Which strain along [0001] under uniaxial stress puts the volume per atom of RbCa4AsO3 (P-6m2) where we want it

To find the strain along [0001] under uniaxial stress that brings the volume per atom of RbCa4AsO3 (P-6m2) to 24.657 Å³ (within 0.030 Å³), I ran a series of PBE calculations with Quantum ESPRESSO. For this one, runs can be done at -1.6, -0.8, 0, +0.8 and +1.6 % and nowhere in between.

The first run, at -0.8 %, gives 24.809 Å³.
At this point the result is too high. The physics helps here: stretching a crystal usually gives it more volume. So -1.6 % is the sensible next step, and it returns 24.650 Å³.
The result is within the tolerance around the target, which ends the search after two runs.